Selecting from crystals that contain nickel by volume per atom

We searched 11 crystals that contain nickel for one with a volume per atom of 12.601 Å³, to within 0.200 Å³. Candidates were calculated one after the other with SevenNet-0 in SevenNet 0.13.0. The following table gives the known mean atomic mass of each candidate.

| candidate | structure | mean atomic mass (u) |
|---|---|---|
| Ni2AuIr | Pmmm | 127 |
| In2Ni | I4/mmm | 96 |
| FeCoNi2 | Pmm2 | 58 |
| Al3CoNiPt | P4mm | 66 |
| Fe2Co3Ni2Pt7 | P4mm | 127 |
| MnFe2CoNi8 | C2/m | 58 |
| NiRhMo6 | Pm-3 | 92 |
| MnNi6Pt | Fm-3m | 75 |
| Fe2Co5Ni3 | P3m1 | 58 |
| NbNi3 | I4/mmm | 67 |
| Al4Ni3Pt | Pm | 60 |

The choice is guided by earlier results for crystals that contain nickel: those with a higher mean atomic mass mostly also have a larger volume per atom. For the first candidate, FeCoNi2, the calculation yields a volume per atom of 11.037 Å³. The result falls short of the target, which points to a crystal with a higher mean atomic mass. For NbNi3, with 67 u, the value is 12.470 Å³. This crystal satisfies the target of 12.601 Å³, which ends the search.